For TaCoIrRu (Pmmm), the strain along [010] under uniaxial stress that gives a Fermi velocity of 3.763 ×10⁵ m/s within 0.006 ×10⁵ m/s is determined with vdW-DF-cx, using SIESTA 5.4.2. Before these calculations, the structures were relaxed with PBE. The available settings are limited to 0, +1.2, +2.4 and +3.6 %.

A value of 3.855 ×10⁵ m/s results from the initial run at 0 %. +2.4 % was chosen next and gave 3.766 ×10⁵ m/s. It was selected because the first run, made at an extreme setting, gave a value that was too high, which leaves only the settings on one side. The result is close enough to 3.763 ×10⁵ m/s, so the search is ended. In total, two runs were made.